Finding the right pressure for a chosen net spin moment per atom in HfV4Se5S5 (P3m1)

At which pressure does the net spin moment per atom of HfV4Se5S5 (P3m1) reach 0.180 μB, to within 0.004 μB? Calculations with vdW-DF-cx in SIESTA can answer that. Before these calculations, the crystal structures had been relaxed with PBE+D3(BJ). Not every setting is open to calculation. Runs can be carried out at 0, 1, 2 and 4 GPa only.

A first calculation is made at 0 GPa. It returns 0.204 μB. With the first run at a limit of the range and its value too high, the remaining candidates all lie on one side. Trying 2 GPa next gives 0.158 μB. A linear estimate puts the target at about 1.0 GPa. With 1 GPa as the closest available setting, the calculation returns 0.180 μB. With that, the target of 0.180 μB is met within the tolerance after three runs.